Which biaxial strain in the (0001) plane gives Sr2TaBiO6 (R-3) a minimum direct gap of 2.56 eV, within 0.01 eV, is the question here, and calculations with r2SCAN in VASP settle it. The crystal structures rest on a relaxation with PBEsol, carried out before the present calculations. We restrict the runs to 0, +1, +2 and +3 %, and no intermediate settings are computed.

Starting at 0 %, we find 2.76 eV.

With the first run at the edge of the range and its value too high, every remaining candidate lies on one side. The search turns to +1 % and obtains 2.69 eV.

The linear estimate from the last two runs points to about +2.9 %. We run the nearest available setting, +3 %, and obtain 2.56 eV.

With this result inside the tolerance, the search concludes.